## Which biaxial strain in the (100) plane gives SiGe (Pmma) the mean nearest-neighbour distance I wanted

To find the biaxial strain in the (100) plane that brings the mean nearest-neighbour distance of SiGe (Pmma) to 2.4087 Å (within 0.0020 Å), I ran a series of Tersoff calculations in LAMMPS 22 Jul 2025. Runs are only possible at -1.2, 0, +1.2 and +2.4 %, so I'll stick to those.

First I tried −1.2 %. That gives 2.3689 Å. The result so far is too low, and stretching a crystal usually moves its atoms apart. That points to 0 %, and the run there gave 2.3825 Å. A linear estimate from the last two runs gives roughly +2.3 %, so the next run was at +2.4 %, the closest I can do, with 2.4099 Å. That meets the target within the tolerance, after three runs.